The study searches 10 crystals of space group Pm for one with a density of states near the Fermi level of 0.233 states/eV per atom, within 0.010 states/eV per atom. We compute the density of states near the Fermi level for one candidate after another, using WC in Quantum ESPRESSO 7.5. A relaxation with PBEsol precedes these calculations and fixes the structures. Each candidate comes with a known mean atomic mass, listed below.

```
candidate	mean atomic mass (u)
CuAgPdSn	99
Pd2Pt2Si3Ge	95
Ni3Pt3Si2Ge	99
ZrTi2PtSi4	62
NiPdPt2Ge4	106
ZrTi2NiSi4	45
Ni4Si3Ge	49
Pt4Si3Ge	117
ZrTi2PdSi4	51
CoPd3Si3Ge	67
```

Earlier results for crystals of space group Pm show that those with a higher mean atomic mass mostly have a lower density of states near the Fermi level. This guides the choice of candidates.

Our first calculation, on Ni3Pt3Si2Ge, returns 0.244 states/eV per atom. Too high. The next candidate, NiPdPt2Ge4, has a higher mean atomic mass (106 u) and yields 0.290 states/eV per atom. The result for NiPdPt2Ge4 moves away from the target, against the rule of thumb, so the mean atomic mass is not all that counts. The search goes on. Since the value lies above the target, we choose a higher mean atomic mass and calculate Pt4Si3Ge (117 u), which gives 0.230 states/eV per atom. The search therefore ends with this crystal after three runs.